## Tuning the volume per atom of Be4Te3Se (P-4m2) by pressure

Problem: for Be4Te3Se (P-4m2), which pressure brings the volume per atom to 19.8 Å³ within 0.1 Å³? Each trial is a PET-OMAD-S calculation in UPET 0.3.1. We may compute the crystal at 0, 2, 4 and 6 GPa and at no other setting.

The first run, at 2 GPa, gives 20.1 Å³. So far the result is too high, and pressure lowers the volume per atom. This points to 4 GPa, which gives 19.6 Å³. No setting meets the tolerance. The target 19.8 Å³ lies between the results for the neighbours 2 GPa and 4 GPa, but neither is close enough. The nearer is 4 GPa, with 19.6 Å³, and a straight line between the two reaches 19.8 Å³ at about 3.2 GPa.